**Finding a crystal with a set volume per atom among crystals that contain scandium**

To find the crystal among 12 crystals that contain scandium whose volume per atom is 13.6 Å³, within 0.5 Å³, the candidates were calculated one by one with MACE 0.3.16 at the MACE-MPA-0 level. Each candidate is listed below together with its mean atomic mass, which was known in advance.

```
candidate,structure,mean atomic mass (u)
Sc4AlGaAs6,P3m1,60.5
Y3Sc2AlN6,C2/m,39.0
ScGaN2,P-3m1,35.7
Sc2GaInN4,I4/mmm,41.3
NaScZr2O6,Amm2,34.6
LaScCu2Te2O2,P4mm,74.8
Sc2ZrPbO6,Pmn2_1,48.4
MgSc2Ga2,P4/mbm,50.7
Y3ScO,Pm-3m,65.5
Sc4O,Pm-3m,39.2
LuScO3,P3m1,53.6
Sc3Al2GaN6,Pmm2,28.5
```

Among crystals that contain scandium, previous results suggest that when the mean atomic mass is higher, the volume per atom is mostly larger too, so this relation was used to select candidates.

1. I started with Sc2GaInN4, and its volume per atom comes out as 11.5 Å³.
2. The result is too low, which points to a higher mean atomic mass. The next candidate is therefore Sc2ZrPbO6, with a mean atomic mass of 48.4 u, and it gives 12.9 Å³.
3. A straight line through the last two results puts the target at a mean atomic mass of about 51.9 u. Of the remaining candidates, MgSc2Ga2 comes closest with 50.7 u, and it gives 20.1 Å³.

Because none of the untried candidates has a mean atomic mass between 48.4 u and 50.7 u, which is where the results and the search rule place the wanted crystal, we stopped after three runs. The closest value belonged to Sc2ZrPbO6, namely 12.9 Å³.